Using GPAW with revPBE, we calculate the volume per atom of 12 crystals that contain phosphorus one by one until one comes to 11.79 Å³, within 0.50 Å³.

For every candidate, the mean atomic mass is known beforehand and given below.

\begin{tabular}{lrr}
\hline
candidate & structure & mean atomic mass (u) \\
\hline
InP & zinc blende & 72.90 \\
GaAlP2 & P-4m2 & 39.66 \\
ZnGeP2 & I-42d & 49.99 \\
AlBiAsP & Pmm2 & 85.46 \\
InBP2 & P3m1 & 46.89 \\
CaGa2P2 & P6\_3/mmc & 48.29 \\
AlBPN & P3m1 & 20.69 \\
Sc2PI3 & P4/mmm & 83.60 \\
NbP & zinc blende & 61.94 \\
GaBP2 & P3m1 & 35.62 \\
AlBP2 & P3m1 & 24.93 \\
Ga2AsP & R3m & 61.34 \\
\hline
\end{tabular}

The choice is guided by earlier results for crystals that contain phosphorus: where the mean atomic mass is higher, the volume per atom is mostly larger as well.

Starting with NbP, we obtain 21.99 Å³.

This is too high, so the next candidate has a lower mean atomic mass: AlBPN, with 20.69 u. It gives 11.82 Å³.

That meets the target of 11.79 Å³ within the tolerance. The search ends here, after two runs.